The question was at which share of Se replaced by Te the lattice parameter c of InCuSeS (P1) reached 8.0647 Å, within 0.0100 Å. We answered it with PET-OMat-S+D3(BJ) calculations in UPET 0.3.1. The answer had to come from runs at 0, 25, 50, 75 and 100 %. Those were the only settings allowed.

The search began at 0 %, which gave 8.0082 Å.

The first run sat at the edge of the available settings, and its value came out too low. That left one side to search. 25 % came next and gave 8.0631 Å.

The target was 8.0647 Å, and this result fell within the tolerance. The search ended.